We search 8 crystals that contain sulfur for a mean nearest-neighbour distance of 2.1655 Å, within 0.0300 Å, and calculate the mean nearest-neighbour distance for one candidate at a time with r2SCAN in VASP 6.6.1.

For every candidate, the mean atomic mass is already known. The table shows these values.

| candidate | structure | mean atomic mass (u) |
|---|---|---|
| SnPb5S6 | C2/m | 112.3 |
| Zn3Se2S | Immm | 64.4 |
| CoNi2S4 | spinel | 43.5 |
| Nb6C5S | P-31m | 54.1 |
| GaInTeS2 | Imm2 | 75.3 |
| Cd5SeS4 | Cm | 76.9 |
| Zn5HgS6 | P3m1 | 60.0 |
| Sn6SeS5 | P2/m | 79.3 |

Earlier results show a trend for crystals that contain sulfur. When their mean atomic mass is higher, their mean nearest-neighbour distance is mostly larger as well, so I let this guide the choice. We begin the search with GaInTeS2. Its mean nearest-neighbour distance comes out as 2.4128 Å. To bring the result down, we look for a crystal with a lower mean atomic mass. Zn5HgS6, at 60.0 u, gives 2.3468 Å. With the result above the target, we turn to a lower mean atomic mass. The candidate CoNi2S4 has a mean atomic mass of 43.5 u and gives 2.1618 Å. The result falls within the tolerance, so this is the crystal the search is after.